A search among films with (100) faces for a chosen minimum direct gap

To find a crystal among 8 films with (100) faces with a minimum direct gap of 1.69 eV, within 0.08 eV, the candidates were calculated one by one with PBE, using Quantum ESPRESSO.

Before the search, the mean nearest-neighbour distance of every candidate was available from earlier work, and these values were tabulated as follows.

```
candidate,crystal structure,film,mean nearest-neighbour distance (Å)
AlGaO3(100),C2/m,20.9 Å,1.8471
NbSi2BiO8(100),I-4m2,10.3 Å,1.7346
ZrHfO4(100),P2_1,5.1 Å,2.0051
MgGeN2(100),Pna2_1,5.6 Å,1.8384
SrSnN2(100),P4/nmm,4.0 Å,2.1517
In6BiSb2AsP2(100),–,"9 Å, Bi at the surface",2.6689
LiP5(100),Pna2_1,10.5 Å,2.2725
Cs2S3(100),Cmc2_1,7.8 Å,2.6175
```

For films with (100) faces, a larger mean nearest-neighbour distance had mostly coincided with a smaller minimum direct gap in earlier results, so candidates were selected with this in mind. First, ZrHfO4(100) was calculated, with a result of 3.55 eV. As the result lay above the target, Cs2S3(100) was taken next for its larger mean nearest-neighbour distance of 2.6175 Å, and it gave 1.70 eV. This crystal met the target within the tolerance, which concluded the search after two runs.